### Selection of a crystal of prescribed ionisation energy from films with (100) faces

The target is an ionisation energy of 8.1 eV ± 0.1 eV. Among 12 films with (100) faces, candidates are calculated one by one using r2SCAN (unnamed code). For each candidate, the band gap is available from earlier calculations and is given in the table below.

```
candidate       crystal structure                    film  band gap (eV)
K2Na3Cl5(100)              I4/mmm                   8.4 Å          5.073
YSc2InN4(100)               I-4m2                   6.9 Å          1.187
TaZn2N3(100)               Cmc2_1                   4.9 Å          2.333
Ba2CdAs2(100)              Cmc2_1                   6.8 Å          0.935
Zn2GaNO2(100)              Cmc2_1                  14.4 Å          1.758
KAlClF3(100)                    –  7 Å, Cl at the surface          5.982
Al3In2P5(100)                Imm2                   8.0 Å          1.881
Pb3O4(100)                   Pbam                   6.8 Å          2.052
AlGaO3(100)                  C2/m                  11.9 Å          4.091
SrAlGaSe4(100)             P4/nbm                  11.5 Å          2.547
ZnHg2TeS2(100)               Imm2                   6.4 Å          1.508
GaAlN2(100)                 P-4m2                   4.7 Å          1.750
```

Earlier results for films with (100) faces show that a larger band gap mostly accompanies a higher ionisation energy. This trend guides the choice of candidates. For Al3In2P5(100), the first candidate, the calculated ionisation energy is 5.8 eV. The last value lies below the target. Moving to a larger band gap, K2Na3Cl5(100) (5.073 eV) is calculated, and 6.3 eV is obtained. The result is too low. Next is a crystal with a larger band gap: KAlClF3(100), with 5.982 eV. It gives 8.1 eV. The crystal therefore matches the target of 8.1 eV within tolerance, after three runs.